Among point defects in crystals that contain sulfur, one with the right change in volume per atom

Among 12 point defects in crystals that contain sulfur, we look for one whose change in volume per atom is 1.042 %, give or take 0.080 %, using PBE+D3(BJ) in VASP 6.6.1 to calculate one candidate after another.

Earlier calculations give the distance to the site's neighbours of each candidate, as listed below.

| candidate | crystal structure | defect | mean distance to neighbours (Å) |
|---|---|---|---|
| Sn4Te2Se5S | P3m1 | 16.7% Bi | 3.0040 |
| WMoS4 | P-6m2 | Cl-doped, cell of 24 atoms | 2.5086 |
| W2Se3S | P3m1 | As-doped, cell of 24 atoms | 2.5340 |
| Nb2Mo2Se7S | P3m1 | P-doped, cell of 36 atoms | 2.4138 |
| In8Se7S | Pm | 6.25% Cd | 2.6783 |
| TaNbS4 | P-3m1 | 4.17% Br | 2.7341 |
| TiSnSeS3 | P3m1 | V-doped, cell of 24 atoms | 2.4762 |
| NbWSe2S2 | P3m1 | 25% Sb | 2.9970 |
| SbSBr | Pnma | P-doped, cell of 24 atoms | 2.6226 |
| In2SeS | P-6m2 | 25% Cd | 2.5542 |
| ZrHf2S6 | P-3m1 | Se-doped, cell of 36 atoms | 2.6627 |
| SnSeS | P-3m1 | 12.5% Ta | 2.5502 |

A pattern from earlier results for point defects in crystals that contain sulfur helps here: those whose distance to the site's neighbours is larger mostly have a change in volume per atom that is larger.

First up is Sn4Te2Se5S with 16.7% Bi, which gives 1.440 %.

The result is too high. Aiming lower, we pick a candidate with a smaller distance to the site's neighbours, namely NbWSe2S2 with 25% Sb with 2.9970 Å, and obtain 1.061 %.

This is the crystal the search was looking for, found after two runs.